Among 14 crystals of space group P-43m, I look for one with a minimum optical phonon frequency of 48.1 cm⁻¹, allowing 5.0 cm⁻¹ either way. Each candidate is calculated separately with r2SCAN in VASP 6.6.1. Earlier calculations give the mean nearest-neighbour distance of each candidate, listed in the table below.

| candidate | mean nearest-neighbour distance (Å) |
|---|---|
| Al4SbP3 | 2.43 |
| Al4Sb3P | 2.52 |
| Sn3As4 | 2.65 |
| Ga4Sb3P | 2.51 |
| In4Sb3N | 2.48 |
| Si3Ge5 | 2.41 |
| Si7Sn | 2.40 |
| ScIn3N4 | 2.13 |
| Cd4TeS3 | 2.60 |
| B4Sb3P | 2.12 |
| Sn5C3 | 2.33 |
| Ga4Sb3N | 2.29 |
| Al4P3N | 2.12 |
| B4P3N | 1.79 |

I choose the next candidate using a trend from earlier results: in crystals of space group P-43m, a larger mean nearest-neighbour distance mostly comes with a lower minimum optical phonon frequency. The first candidate is Si3Ge5. Its minimum optical phonon frequency comes out as 94.5 cm⁻¹. To bring the value down, I go to a crystal with a larger mean nearest-neighbour distance: Al4Sb3P (2.52 Å). It gives 76.3 cm⁻¹. The result lies above the target. Next I take Cd4TeS3, with a larger mean nearest-neighbour distance of 2.60 Å, and obtain 46.2 cm⁻¹. That matches the target of 48.1 cm⁻¹, and I stop after three runs.